Calculations with PBEsol, performed in VASP 6.6.1, are used to locate the strain along [0001] under uniaxial stress at which TiMnO3 (R-3) has an effective hole mass of 2.267 mₑ, within 0.008 mₑ. Calculations are available only at the following settings: -1, 0, +1 and +2 %.

Starting at 0 % gives a value of 2.318 mₑ. The value exceeds the target. Since one point alone gives no direction, a further run follows at +1 %, yielding 2.265 mₑ. With this result inside the tolerance, the search is complete after two runs.